Which of 11 crystals that contain hafnium comes to an effective hole mass of 0.33 mₑ, within 0.06 mₑ, was determined through successive PBEsol calculations in the unnamed code, one candidate per run. Earlier calculations give the band gap for each candidate, as shown below.

| candidate | band gap (eV) |
|---|---|
| Hf3SiGe2Sn2O16 (Pmm2) | 1.8 |
| HfCu2Se3 (C2/m) | 0.4 |
| ZrHf2SiO8 (Amm2) | 3.5 |
| HfSiC2 (P6_3mc) | 1.0 |
| HfSiC2 (Cm) | 0.7 |
| HfZnCu2Se4 (I-4) | 1.0 |
| Hf3SnO8 (Amm2) | 3.0 |
| HfTiSiGeO8 (Pm) | 1.9 |
| HfGe3O8 (Immm) | 1.6 |
| ZrHfSn2O6 (R3m) | 2.7 |
| Ca3ZrHf2O9 (P4/mmm) | 3.5 |

The choice was guided by earlier results for crystals that contain hafnium, in which a larger band gap usually accompanied a larger effective hole mass.

The search begins with HfZnCu2Se4, which gives 0.64 mₑ.

The value being too high, the search turns to HfCu2Se3, which has a smaller band gap (0.4 eV). Its calculated value is 0.37 mₑ.

Its result meets the target of 0.33 mₑ within the tolerance, which identifies it as the crystal sought.